Selecting by bulk modulus among crystals of the Cu3Au type that contain gold

The task is to identify, from 14 crystals of the Cu3Au type that contain gold, a crystal whose bulk modulus equals 110.8 GPa within 2.0 GPa. I proceed candidate by candidate, calculating the bulk modulus with PET-OMat-S in UPET.

From earlier calculations, the volume per atom of each candidate is already known. I list these values in the following table.

<table>
<tr><th>candidate</th><th>volume per atom (Å³)</th></tr>
<tr><td>Au3Pd</td><td>17.20</td></tr>
<tr><td>AgAu3</td><td>17.88</td></tr>
<tr><td>AuPt3</td><td>16.13</td></tr>
<tr><td>Cu3Au</td><td>13.38</td></tr>
<tr><td>Fe3Au</td><td>13.40</td></tr>
<tr><td>NiAu3</td><td>16.16</td></tr>
<tr><td>ZnAu3</td><td>17.18</td></tr>
<tr><td>VAu3</td><td>17.53</td></tr>
<tr><td>YAu3</td><td>20.71</td></tr>
<tr><td>FeAu3</td><td>16.84</td></tr>
<tr><td>AuPd3</td><td>15.92</td></tr>
<tr><td>Ti3Au</td><td>16.86</td></tr>
<tr><td>CoAu3</td><td>16.54</td></tr>
<tr><td>MgAu3</td><td>17.78</td></tr>
</table>

Earlier results for crystals of the Cu3Au type that contain gold show that those with a larger volume per atom mostly have a lower bulk modulus. I use this to guide the choice of the next candidate.

A first calculation, for VAu3, gives 120.8 GPa. The result is above the target. Moving to a larger volume per atom, I took AgAu3, at 17.88 Å³, which gives 122.5 GPa. Contrary to expectation, AgAu3 moves the result away from the target. The volume per atom is thus only a partial guide, but I keep to the search. As the value is too high, I went on to YAu3, whose volume per atom of 20.71 Å³ is larger. The calculation gives 111.3 GPa. This is the crystal I was looking for, so the search ends here, after three runs.